Which of 12 crystals that contain bromine reaches a Young's modulus of 33 GPa, within 1 GPa? To answer this, the Young's modulus is computed with PET-OMAD-S in UPET 0.3.1 for one candidate at a time. The following table gives the mean nearest-neighbour distance of the candidates, taken from calculations made earlier.

```
candidate     structure  mean nearest-neighbour distance (Å)
RbBrO3              R3m                                1.955
Ba2CuBrO2          R-3m                                2.317
Na6CdBr8          Fm-3m                                2.876
K4H3Br            Pm-3m                                3.040
K2IBr            P4/mmm                                3.400
Cs2Ag2Br3Cl3       Fmm2                                2.708
CsRbTiI3Br3          C2                                2.862
Sr2CuCBr         P4/mmm                                2.501
Cs3I2Br            C2/m                                3.762
RbNa3Br4          Pm-3m                                3.137
Tl2BrCl           Fd-3m                                3.195
Ba3SrBr2N2           Pm                                2.852
```

The choice is guided by earlier results for crystals that contain bromine, where the Young's modulus is mostly lower when the mean nearest-neighbour distance is larger. The search starts with K4H3Br, and the calculation gives 24 GPa. With the last result too low, Cs2Ag2Br3Cl3 is chosen next for its smaller mean nearest-neighbour distance of 2.708 Å. Its calculation gives 25 GPa. Since the result lies below the target, a crystal with a smaller mean nearest-neighbour distance is taken next: Sr2CuCBr, at 2.501 Å, which gives 55 GPa. After three runs, the workflow stops without a crystal that meets the target of 33 GPa. The results and the search rule both point to a mean nearest-neighbour distance between 2.501 Å and 2.708 Å, but no candidate left untried lies there. Of the crystals computed, Cs2Ag2Br3Cl3 came nearest, with 25 GPa.